## Among crystals that contain boron, one crystal with the wanted mean nearest-neighbour distance

This search covers 14 crystals that contain boron. The target is a mean nearest-neighbour distance of 1.4555 Å, within 0.0300 Å, calculated with PET-MAD-S 1.6+D3(BJ) in UPET for one candidate at a time. Each candidate's mean atomic mass is known beforehand and given in the table.

```json
[
  {"candidate": "Ba3BPO3 (P6_3/mmc)", "mean atomic mass (u)": 62.7},
  {"candidate": "AlB3N4 (Amm2)", "mean atomic mass (u)": 14.4},
  {"candidate": "AlB7N8 (Imm2)", "mean atomic mass (u)": 13.4},
  {"candidate": "BAsO4 (I-4)", "mean atomic mass (u)": 25.0},
  {"candidate": "BP (wurtzite)", "mean atomic mass (u)": 20.9},
  {"candidate": "B2PN (P-6m2)", "mean atomic mass (u)": 16.7},
  {"candidate": "AlGa2B3P6 (Cm)", "mean atomic mass (u)": 32.1},
  {"candidate": "AgBF4 (Cmcm)", "mean atomic mass (u)": 32.4},
  {"candidate": "AlB2PN2 (Cm)", "mean atomic mass (u)": 17.9},
  {"candidate": "GaCu2BSe4 (I-4)", "mean atomic mass (u)": 65.4},
  {"candidate": "AlB5N6 (Amm2)", "mean atomic mass (u)": 13.8},
  {"candidate": "B4PN3 (R-3m)", "mean atomic mass (u)": 14.5},
  {"candidate": "AlIn2BP4 (Cm)", "mean atomic mass (u)": 48.9},
  {"candidate": "Al2B3As3P2 (Cm)", "mean atomic mass (u)": 37.3}
]
```

Earlier results for crystals that contain boron show that those with a higher mean atomic mass mostly have a larger mean nearest-neighbour distance. This guides the choice of candidates.

1. First, BP is calculated, giving 1.9549 Å.
2. As the value is above the target, AlB7N8 is tried next, having a lower mean atomic mass (13.4 u). It yields 1.4736 Å.

This lies within the tolerance of the target, and the crystal is the one looked for. The search ends after two runs.